Among 11 crystals of two elements, which one has a maximum atomic spin moment of 2.8 μB (within 0.1 μB)? We compute candidates singly with optB88-vdW in VASP. We take the crystal structures from an earlier relaxation with PBE. Earlier calculations give the density of states near the Fermi level of each candidate, as the following table lists.

```
candidate	DOS within 0.2 eV of the Fermi level (states/eV per atom)
Mn2Ni5 (Immm)	1.098
FeNi (P4/mmm)	0.657
FeCo2 (CdI2 type)	1.067
CrAs (NiAs type)	0.618
FeB (Pnma)	0.819
FeNi (P4mm)	0.779
Ni3Pt (C2/m)	1.619
Fe5Ni (Cmmm)	0.954
Ni5Pd2 (Immm)	1.666
IrRu (CsCl type)	1.971
CrSb (NiAs type)	0.584
```

For crystals of two elements, earlier results link a higher density of states near the Fermi level mostly to a smaller maximum atomic spin moment. We pick candidates with this in mind.

We start with FeCo2, which gives 2.5 μB. That is too low, so we take a crystal with a lower density of states near the Fermi level: Fe5Ni, with 0.954 states/eV per atom. It gives 2.6 μB. A linear estimate from the last two results suggests a density of states near the Fermi level of roughly 0.728 states/eV per atom. The closest remaining candidate is FeNi (P4mm) (0.779 states/eV per atom), which yields 2.6 μB. We need a lower density of states near the Fermi level and take CrAs, with 0.618 states/eV per atom. It returns 2.5 μB. This result for CrAs departs from the target despite its density of states near the Fermi level, so the rule of thumb has limits. The search goes on. We need a lower density of states near the Fermi level and take CrSb, with 0.584 states/eV per atom. It returns 2.8 μB. This meets the target 2.8 μB, so this crystal is the one we look for. The search ends after five runs.